At which share of P replaced by N does the lattice parameter a of ZrP (rock salt) reach 4.924 Å, to within 0.030 Å? Calculations with PET-OMAD-S in UPET can answer that. The calculations can only be run at a fixed set of settings: 0, 25, 50, 75 and 100 %.

A first calculation is made at 75 %. It returns 4.760 Å. That is too low, and one run does not show which way to go, so a second run is made at 25 %. It gives 5.092 Å. Going by a straight line through the last two runs, the target should be near 50 %. The nearest setting, 50 %, produces 4.938 Å. Close enough: the search is complete.

For reference, the following table collects each run from the account above, in the order it was done.

| share replaced (%) | a (Å) |
|---|---|
| 75 | 4.760 |
| 25 | 5.092 |
| 50 | 4.938 |